# Finding the pressure that gives LaAlGe (I4_1md) the wanted volume per atom

For LaAlGe (I4_1md), I look for the pressure that brings the volume per atom to 23.421 Å³, with a tolerance of 0.020 Å³. Each run is an r2SCAN calculation in the unnamed plane-wave code. For this question, I am limited to 0, 0.5, 1 and 1.5 GPa.

The first run, at 0 GPa, gives 23.572 Å³. My result is too high at this point. Since pressure lowers the volume per atom, the next setting should be 0.5 GPa. It gives 23.416 Å³.

With this I have reached 23.421 Å³ within the tolerance, after two runs in all. An interpolation between the runs suggests that exactly 23.421 Å³ corresponds to about 0.484 GPa.